A search among films with (010) faces for a chosen electron affinity

Goal: an electron affinity of 2.556 eV, to within 0.100 eV. The candidates are 15 films with (010) faces. LAK calculations in VASP 6.6.1 are run for one at a time. Each crystal structure was first relaxed with PBE, then used in these calculations. We start from earlier calculations. They give the following band gap for the candidates.

| candidate | crystal structure | film | band gap (eV) |
|---|---|---|---|
| TaTlS3(010) | Pnma | 5.3 Å | 1.661 |
| MgHf2O5(010) | Cmcm | 10.3 Å | 3.860 |
| Ge2Sn2Te3Se(010) | Cm | 10.8 Å | 0.761 |
| Al2InP3(010) | – | 12 Å, P at the surface | 1.720 |
| Ta2O5(010) | Cmmm | 13.1 Å | 1.519 |
| HfTiO4(010) | P2_1/m | 7.3 Å | 4.017 |
| Al2InSbP2(010) | – | 12 Å, Sb at the surface | 0.722 |
| YScInN3(010) | – | 7 Å, Y at the surface | 1.732 |
| MgSiN2(010) | Pna2_1 | 6.5 Å | 3.137 |
| Al3Ga3Bi2SbAs3(010) | Cm | 6.4 Å | 0.438 |
| Al2Ga2InAs5(010) | Cm | 8.2 Å | 1.614 |
| MgV2O6(010) | C2/m | 6.9 Å | 3.222 |
| CaMgF4(010) | Cmmm | 14.3 Å | 6.242 |
| SnS(010) | Pnma | 8.0 Å | 1.405 |
| Al3As2P(010) | Imm2 | 6.0 Å | 0.872 |

The choice is guided by earlier results. In films with (010) faces, a larger band gap mostly comes with a smaller electron affinity.

1. First up: Al2InP3(010), with an electron affinity of 4.232 eV.
2. Too high. We move to a larger band gap and pick HfTiO4(010) (4.017 eV). The result is 3.778 eV.
3. The value is above the target. Next is CaMgF4(010), with a larger band gap of 6.242 eV. It gives 2.547 eV.

That is close enough to 2.556 eV. The search ends after three runs.